### Selecting one of the crystals of two elements by its elastic constant C13

Among 13 crystals of two elements, I looked for one with an elastic constant C13 of 18 GPa (within 3 GPa), calculating candidates one by one with PET-MAD-S 1.6 in UPET. Listed here is the volume per atom of each candidate, as obtained in earlier calculations.

```json
[
  {"candidate": "Si5Ge (P3m1)", "volume per atom (Å³)": 20.554},
  {"candidate": "Ge3N4 (P31c)", "volume per atom (Å³)": 12.361},
  {"candidate": "GaAs (wurtzite)", "volume per atom (Å³)": 22.838},
  {"candidate": "SrSn2 (P6/mmm)", "volume per atom (Å³)": 32.678},
  {"candidate": "GaSb (wurtzite)", "volume per atom (Å³)": 28.915},
  {"candidate": "LiPb (P4/mmm)", "volume per atom (Å³)": 22.275},
  {"candidate": "Al6Ag (R-3)", "volume per atom (Å³)": 16.041},
  {"candidate": "SiGe9 (R3m)", "volume per atom (Å³)": 22.641},
  {"candidate": "Tl4C3 (R-3m)", "volume per atom (Å³)": 19.462},
  {"candidate": "TaAs (I4_1md)", "volume per atom (Å³)": 17.325},
  {"candidate": "GeO2 (P4_2/mnm)", "volume per atom (Å³)": 9.315},
  {"candidate": "MgO (wurtzite)", "volume per atom (Å³)": 11.793},
  {"candidate": "TaCu5 (P6_322)", "volume per atom (Å³)": 12.684}
]
```

The choice of the next candidate is guided by earlier results for crystals of two elements, in which a larger volume per atom mostly coincided with a lower elastic constant C13.

1. The first candidate is LiPb, with a calculated elastic constant C13 of 30 GPa.
2. That is too high, so the next candidate should have a larger volume per atom: SiGe9, at 22.641 Å³. It gave 33 GPa.
3. Contrary to the expected trend, SiGe9 took the result further from the target. The volume per atom alone does not decide the outcome. Since the result is above the target, I chose a crystal with a larger volume per atom, namely GaAs (22.838 Å³), which gave 26 GPa.
4. The value is too high. Moving to a larger volume per atom, the next candidate was GaSb, with 28.915 Å³, and it gave 19 GPa.

The result agrees with 18 GPa, which identifies this crystal as the one sought.